For In (I4/mmm) I look for the biaxial strain in the (110) plane at which the product of resistivity and mean free path comes to 7.381 ×10⁻¹⁶ Ω m², within 0.010 ×10⁻¹⁶ Ω m², using r2SCAN calculations in the unnamed code. The runs I have available cover 0, +0.5, +1 and +1.5 % and nothing in between.

At +0.5 % I obtain 7.141 ×10⁻¹⁶ Ω m².

So far the result is too low, but one point alone does not show the direction. At +1.5 % I obtain 7.377 ×10⁻¹⁶ Ω m².

The result lies within the tolerance of the target, so I am done after two runs.